### Screening crystals of space group I-42d that contain sulfur for a target value of elastic constant C33

This section follows a search among 10 crystals of space group I-42d that contain sulfur for an elastic constant C33 of 52 GPa, within 3 GPa, in which the candidates are calculated one at a time with PET-OMat-S in UPET. As a starting point, the following table lists the volume per atom for each candidate, as known from earlier calculations.

```
candidate  volume per atom (Å³)
LiAlS2                    20.10
Ga2SiS                    22.29
LiYS2                     25.74
GaCuS2                    19.11
AgGaS2                    22.11
LiGaS2                    20.46
NaInS2                    27.58
NaGaS2                    23.69
MgHgS2                    24.90
LiInS2                    23.33
```

Earlier results for crystals of space group I-42d that contain sulfur show that those with a larger volume per atom mostly have a lower elastic constant C33. This guides the choice among the candidates. We begin with NaGaS2, for which the calculation gives 31 GPa. The value is below the target, and the next candidate is therefore AgGaS2, whose volume per atom of 22.11 Å³ is smaller. Its result is 72 GPa. A linear estimate through the last two points gives a volume per atom of about 22.88 Å³ for the target. The remaining candidate closest to this is LiInS2, with 23.33 Å³, and the calculation gives 54 GPa. LiInS2 meets the target with 54 GPa, after three runs in all.